Finding the biaxial strain in the (100) plane that gives SnSiO4 (P2) a chosen volume per atom

At what biaxial strain in the (100) plane does SnSiO4 (P2) reach a volume per atom of 15.011 Å³, to within 0.030 Å³? Calculations with rigid-ion Morse in LAMMPS answer this. The runs are restricted to -1.6, -0.8, 0, +0.8 and +1.6 %. No other settings can be used.

We start at 0 %, which gives 14.758 Å³. The value so far is too low. Since stretching a crystal usually gives it more volume, the next run moves to +1.6 %, which gives 15.069 Å³. The target lies between the results at 0 % and +1.6 %, so the next run is at +0.8 %, in between. It gives 14.918 Å³. Between the neighbouring settings +0.8 % and +1.6 % the result crosses 15.011 Å³, but neither run is within the tolerance, so no available setting will do. The closest result is 15.069 Å³, from +1.6 %. A linear estimate places the target at about +1.29 %.